Among 11 crystals that contain lanthanum, which one has an effective electron mass of 0.879 mₑ, within 0.060 mₑ? To answer this, we calculate the effective electron mass with LDA in VASP, one candidate after another. For each candidate, the band gap has already been calculated. We collect these values here.

| candidate | structure | band gap (eV) |
|---|---|---|
| La2GaBO6 | Fm-3m | 3.3 |
| NaLaSn2O6 | Pmm2 | 1.9 |
| La2AlGaO6 | C2/m | 3.9 |
| La2ScAlO6 | C2/m | 4.0 |
| LaLuScAlO6 | R3 | 4.6 |
| La2SnPbO6 | R3 | 2.5 |
| LaLuAl2O6 | R32 | 4.9 |
| La2AlGaS6 | C2/m | 0.6 |
| La2YScO6 | P4/mmm | 1.7 |
| La2Ti3Ag2O10 | I4/mmm | 1.3 |
| LiLaSn2O6 | Pmm2 | 1.7 |

We draw on earlier results for crystals that contain lanthanum. In these, a larger band gap usually comes with a larger effective electron mass. The search is guided accordingly.

We begin with LiLaSn2O6. The result is 0.241 mₑ. The result lies below the target. We therefore turn to a crystal with a larger band gap: La2GaBO6, at 3.3 eV. Its value is 0.416 mₑ. Too low. We move to a larger band gap and select La2ScAlO6, with 4.0 eV. There the value is 0.890 mₑ. This crystal meets the requirement, and the search ends.